## Which of the sheets that contain tin has the wanted effective hole mass

Which of 10 sheets that contain tin comes to an effective hole mass of 0.337 mₑ, give or take 0.030 mₑ? To find out, PBE+D3(BJ) calculations in the unnamed code are run for one candidate at a time.

Earlier calculations have already provided the band gap of every candidate, summarised in the table that follows.

```json
[
  {"candidate": "PtSnS4", "form": "2 layers", "band gap (eV)": 1.235},
  {"candidate": "Sn3Se2S4", "form": "single layer", "band gap (eV)": 1.267},
  {"candidate": "ZnSnSe2", "form": "single layer", "band gap (eV)": 1.337},
  {"candidate": "ZnSn3O4", "form": "3 layers", "band gap (eV)": 1.497},
  {"candidate": "BaSnF4", "form": "2 layers", "band gap (eV)": 3.419},
  {"candidate": "SnS2", "form": "single layer", "band gap (eV)": 1.571},
  {"candidate": "Sn4Se5S3", "form": "single layer", "band gap (eV)": 0.810},
  {"candidate": "GeSnSe3S", "form": "2 layers", "band gap (eV)": 0.312},
  {"candidate": "Sn3Se5S", "form": "single layer", "band gap (eV)": 0.785},
  {"candidate": "SnSeS", "form": "single layer", "band gap (eV)": 0.844}
]
```

For sheets that contain tin, earlier calculations indicate that where the band gap is larger, the effective hole mass is mostly larger as well. This trend steers the search. The search opens with BaSnF4, for which the result is 1.770 mₑ. That is too high, so a crystal with a smaller band gap is chosen next: SnSeS, whose band gap is 0.844 eV. It gives 0.401 mₑ. By a linear estimate from the last two results, the target corresponds to a band gap near 0.724 eV. The closest remaining candidate is Sn3Se5S (0.785 eV), which yields 0.410 mₑ. With Sn3Se5S the value went the wrong way, despite what the band gap suggested, so more than the band gap is at work here. Further candidates follow. To bring the result down, a crystal with a smaller band gap is needed, and GeSnSe3S, with a band gap of 0.312 eV, gives 0.323 mₑ. The result lies within the allowed deviation from the target, and this crystal ends the search.